**A target minimum direct gap among crystals that contain magnesium**

Which of 13 crystals that contain magnesium has a minimum direct gap of 3.5 eV, within 0.2 eV? We calculate the minimum direct gap for one candidate at a time with G0W0@LDA in ABINIT. Structure relaxation was done separately, with PBEsol, before these runs. The mean atomic mass needs no new calculation. Its values for all candidates are:

| candidate | mean atomic mass (u) |
|---|---|
| CaMg2Bi2 (P-3m1) | 101.33 |
| Na2MgZnAs2 (P-4m2) | 47.58 |
| MgF2 (fluorite) | 20.77 |
| MgAl2C2 (P-3m1) | 20.46 |
| MgCd2Te3 (P3m1) | 105.32 |
| MgCd2S3 (P3m1) | 57.55 |
| CaMg2As2 (P-3m1) | 47.71 |
| MgO (zinc blende) | 20.15 |
| MgHgTe2 (P3m1) | 120.02 |
| CsKMgSe2 (P-4m2) | 70.85 |
| Mg2SeS (P4/mmm) | 39.91 |
| Mg2Ag2CS (P4mm) | 51.40 |
| MgZnO2 (P3m1) | 30.42 |

Earlier results for crystals that contain magnesium show that those with a higher mean atomic mass mostly have a smaller minimum direct gap. This guides the choice of the next candidate.

We start with CaMg2As2 and obtain a minimum direct gap of 2.3 eV. Since the value is below the target, the next choice is Mg2SeS, whose mean atomic mass is lower at 39.91 u. The result is 3.6 eV. The search ends with this crystal, which meets the target after two runs.